Finding the biaxial strain in the (111) plane at which Y2Ti2O7 (Fd-3m) reaches a target strain normal to the plane

At which biaxial strain in the (111) plane does the strain normal to the plane of Y2Ti2O7 (Fd-3m) come to -1.21 %, within 0.10 %? This was determined from PBEsol calculations in the unnamed plane-wave code. Only the settings -1.6, -0.8, +0.8 and +1.6 % are accessible in the present set of runs.

Our initial setting of -0.8 % gives 0.64 %. At this stage the result was too high. It is known that a crystal that is stretched in a plane usually gets thinner across it, so +0.8 % was chosen next, giving -0.62 %.

Linear estimation from the last two results places the target near +1.55 %, so we ran +1.6 %, which yields -1.21 %. No further settings were tried, as this value falls within the tolerance. The search thus required three runs.